**Target minimum optical phonon frequency of NaLiSe (half-Heusler): determination of the biaxial strain in the (001) plane**

At which biaxial strain in the (001) plane does the minimum optical phonon frequency of NaLiSe (half-Heusler) reach 193.5 cm⁻¹, within 0.5 cm⁻¹? Calculations with PBE in Quantum ESPRESSO 7.5 answer this. Runs can be performed at -2.25, -1.5, -0.75 and 0 % and at no other setting.

First run: 0 %, with 186.8 cm⁻¹. With the first run at an extreme setting giving too low a value, the search can continue on one side only. It continues with -0.75 %, which gives 190.4 cm⁻¹. A linear estimate from the last two runs puts the target near -1.40 %. The closest setting available is -1.5 %, which gives 193.8 cm⁻¹. The target 193.5 cm⁻¹ is met within the tolerance, which ends the search after three runs.